Memo: share of In replaced by Ga needed to reach a target lattice parameter a for Sc2AlInN4 (P2/m)

This memo reports a search for the share of In replaced by Ga at which Sc2AlInN4 (P2/m) has a lattice parameter a of 5.3014 Å, to within 0.0060 Å. All runs use r2SCAN in VASP. Runs are available only at 0, 33.3, 66.7 and 100 %.

The first run, at 100 %, gives 5.2528 Å.

The first run used the setting at one end of the range, and its value came out too low. Only settings on one side remain, so 66.7 % is next. It gives 5.2999 Å. Since this is within tolerance, the search ends after two runs.